For TaSi3C4 (P3m1), which share of Ta replaced by Hf gives a lattice parameter a of 3.1776 Å within 0.0020 Å? Calculations with PBE in VASP answer this. We can run at 0, 33.3, 66.7 and 100 % and at no other setting.

Start at 100 %. Result: 3.1925 Å. Run one was made at an extreme setting and came out too high. That leaves settings on one side only. 66.7 % is next, with a result of 3.1786 Å. The result is close enough to 3.1776 Å. The search ends here, after two runs.